The task is to find the pressure at which Sr2TaBiO6 (Pmm2) has a band gap of 1.55 eV, to within 0.01 eV. Calculations with PBEsol, performed in ABINIT, provide the answer. Each run must use one of the following settings: 0, 2, 4 and 6 GPa.

We begin at 0 GPa and obtain 1.76 eV. An initial value above the target, obtained at the limit of the range, left settings on only one side to try. Next was 2 GPa: 1.73 eV. The last step went in the right direction but not far enough, so the next run is made further on, at 4 GPa. It gives 1.66 eV. From the last two runs, a linear estimate gives about 7.1 GPa. The next run is made at 6 GPa, the setting closest to it, with the result 1.55 eV. Since this is within the tolerance, the search is complete.